# Pressure needed to reach a target change in volume per atom for BAs (zinc blende)

At which pressure does the change in volume per atom of BAs (zinc blende) reach -3.73 %, within 0.30 %? Calculations with PBEsol in VASP answer this. At settings other than 3, 6, 9 and 12 GPa, no runs can be done.

At 12 GPa, the first run gives -7.07 %. Too low: that was the outcome of the first run, made at the end of the available range. With the search now confined to one side, 6 GPa is tried next and gives -3.85 %. That meets the target of -3.73 %: 6 GPa, with -3.85 %, after two runs.